# Finding the biaxial strain in the (001) plane that gives Hf2TiNbO8 (P-42m) a chosen strain normal to the plane

The aim is to find the biaxial strain in the (001) plane at which Hf2TiNbO8 (P-42m) has a strain normal to the plane of -0.924 %, to within 0.100 %. Each trial setting is calculated with SevenNet-0 using SevenNet. Runs are available at -1.5, -0.75, +0.75 and +1.5 % and at no other settings.

At +0.75 %, the starting point, the calculation yields -0.470 %. The value obtained so far is too high. Since a crystal that is stretched in a plane usually gets thinner across it, the next run uses +1.5 %, which gives -0.925 %. So +1.5 % is the setting we were looking for. It gives -0.925 %, close enough to -0.924 %.